We search 13 crystals that contain carbon for one with a density of 2.7 g/cm³ (to within 0.3 g/cm³), calculating candidates one by one with LDA in VASP 6.6.1.

Each candidate's mean atomic mass is already available, as shown below.

```
candidate            mean atomic mass (u)
TiNbCN (I4_1md)                     41.70
HfTiC2 (P-6m2)                      62.59
HfTiCN (P4/mmm)                     63.09
PbC (WC type)                      109.61
Be2C (antifluorite)                 10.01
Ti4CN3 (Cmmm)                       30.69
ZrC (rock salt)                     51.62
Fe2CO (R-3m)                        34.92
HfTaC2 (R-3m)                       95.87
Ti3Nb3C2N4 (P3m1)                   41.86
YAg3C (Pm-3m)                       84.91
Ta2V2SiC3 (R3m)                     65.99
Ta2WCN2 (Amm2)                      97.63
```

Among crystals that contain carbon, a higher mean atomic mass has mostly gone with a higher density in earlier results. We use this to pick candidates. We start with HfTiCN, which gives 9.9 g/cm³. The result is above the target. Next is Be2C, with a lower mean atomic mass of 10.01 u, giving 2.5 g/cm³. This is the crystal we were after, which completes the search.